### Effect of biaxial strain in the (100) plane on the mean nearest-neighbour distance of RbK5S6 (Amm2), with a target value in view

Using PET-MAD-S 1.6 in UPET, I look for the biaxial strain in the (100) plane at which RbK5S6 (Amm2) reaches a mean nearest-neighbour distance of 2.6614 Å, within 0.0020 Å. The settings I can compute are limited to -4.5, -3, -1.5 and 0 %.

Starting at -4.5 %, I get 2.6252 Å. Result so far: too low. It is known that stretching a crystal usually moves its atoms apart, which points to -3 %. That run gives 2.6361 Å.

Drawing a straight line through the last two results puts the target near +0.5 %. At 0 %, the nearest setting, I obtain 2.6608 Å. It matches the target of 2.6614 Å within the tolerance. Search complete.